## Longitudinal speed of sound across elemental crystals: search for a target value

Among 11 elemental crystals, we look for one whose longitudinal speed of sound equals 3.043 km/s, within 0.200 km/s, calculating one candidate after another with MACE-MPA-0 in MACE. From earlier calculations, the volume per atom of every candidate is already known:

```
candidate	structure	volume per atom (Å³)
Ge	diamond	23.4
Sn	fcc	27.5
Ge	P4_32_12	22.0
Si	Ia-3	18.4
Cr	bcc	11.8
Mg	hcp	22.8
Ge	Pm-3m	19.9
C	Ia-3	5.5
Ca	fcc	42.6
Cu	hcp	12.0
Ag	hcp	18.0
```

The search draws on earlier results for elemental crystals, which show that a larger volume per atom mostly comes with a lower longitudinal speed of sound.

The first candidate is Ge (diamond), with a longitudinal speed of sound of 5.019 km/s.

To bring the result down toward the target, we choose a larger volume per atom: Sn with 27.5 Å³, giving 2.909 km/s.

The search therefore ends with this crystal as the one sought.